### Finding the pressure at which Lu2Si2O7 (C2/m) reaches a given lattice parameter b

Runs with r2SCAN+rVV10 in the unnamed code were made to find the pressure at which Lu2Si2O7 (C2/m) had a lattice parameter b of 8.5300 Å, within 0.0300 Å. Calculations could be carried out only at 0, 4, 8, 12 and 16 GPa.

Starting at 0 GPa, the calculated value was 8.7931 Å.

Because pressure usually shortens the lattice parameters, a result that was too high indicated which side to search next. The workflow ran 8 GPa and obtained 8.5508 Å.

This met the tolerance, and no further runs were needed. In total, two runs were made.